This section asks which pressure gives BaHfInSi2 (Cmmm) a lattice parameter a of 10.7714 Å, within 0.0050 Å. Each run is a PET-MAD-S 1.6 calculation in UPET. The calculations are limited to a fixed set of settings, namely 0, 0.5, 1 and 1.5 GPa.

The search begins at 0 GPa, with a result of 10.8424 Å. It is well established that pressure usually shortens the lattice parameters. With the current value too high, the sensible next choice is 1 GPa, and it yields 10.7738 Å. This meets the tolerance, and the search ends here, having taken two runs in total.